We look for a crystal with an effective hole mass of 0.185 mₑ within 0.030 mₑ among 8 crystals of two elements. Each candidate gets its own rSCAN calculation in VASP 6.6.1. Before these calculations, PBE+D3(BJ) relaxes the crystal structures. From earlier calculations we already know the band gap of every candidate. The table collects these values.

| candidate | structure | band gap (eV) |
|---|---|---|
| InS | C2/m | 1.1 |
| InTe | C2/m | 0.4 |
| BiBr3 | P-31m | 2.9 |
| SnO | Pmn2_1 | 1.6 |
| MoS2 | R3m | 0.9 |
| WSe2 | P6_3/mmc | 1.0 |
| InSe | P-6m2 | 0.7 |
| InSe | C2/m | 0.9 |

For crystals of two elements, earlier results link a larger band gap mostly to a larger effective hole mass. We pick candidates with this in mind.

1. The search begins with InS and obtains 0.325 mₑ.
2. The value lies above the target, so the next candidate has a smaller band gap: MoS2 at 0.9 eV, giving 0.658 mₑ.
3. With MoS2, the value moves the wrong way, which shows that the band gap is not the only factor. We keep searching. We need a smaller band gap and take InTe, with 0.4 eV. It returns 0.188 mₑ.

With this the target 0.185 mₑ is reached, and this crystal is our answer. The search uses three runs.